# Exercise: adjusting the biaxial strain in the (0001) plane to set the band gap of HfS2 (CdI2 type)

At what biaxial strain in the (0001) plane does the band gap of HfS2 (CdI2 type) reach 1.32 eV, to within 0.02 eV? We answer this with calculations using r2SCAN in VASP. The geometries come from an earlier relaxation with PBE+D3(BJ). Calculations are possible at -3, -1.5, 0, +1.5 and +3 %, but not at any setting in between.

The first calculation is made at 0 % and gives 1.16 eV. That value is too low, but a single run does not show in which direction to move. A second run at +1.5 % gives 1.24 eV. From a straight line through the two most recent points, the target lies near +3.0 %. At +3 %, the nearest available setting, the result is 1.31 eV. This is within the tolerance, so the search stops here.